Calculations in VASP with PBE are used here. They should find the biaxial strain in the (100) plane at which Ni3PtSi4 (Pm) reaches a density of 7.837 g/cm³, within 0.007 g/cm³. The choice of settings is fixed. Calculations can be done at -1.5, -1, -0.5 and 0 %, and at no other values.

The search begins at 0 %, with a result of 7.700 g/cm³.

We know that stretching a crystal usually lowers its density. The current value is too low. This points to -0.5 % as the next setting. The result is 7.746 g/cm³.

Draw a straight line through the last two results. It hits the target at about -1.49 %. We run the nearest setting, -1.5 %, and get 7.833 g/cm³.

That is close enough to 7.837 g/cm³. The search stops after three runs.